Problem: at which share of Ti replaced by Hf does the band gap of TiO2 (P4_2/mnm) reach 1.81 eV, within 0.06 eV? We answer this with calculations using PBEsol in VASP. Runs are possible only at the settings 0, 25, 50, 75 and 100 %.

At 50 %, the calculation gives 2.37 eV. That is too high. A single point does not show the trend. A run at 25 % gives 1.98 eV. We are closer, but still short of the target. We push on to 0 % and get 1.83 eV. The tolerance is met. The search took three runs.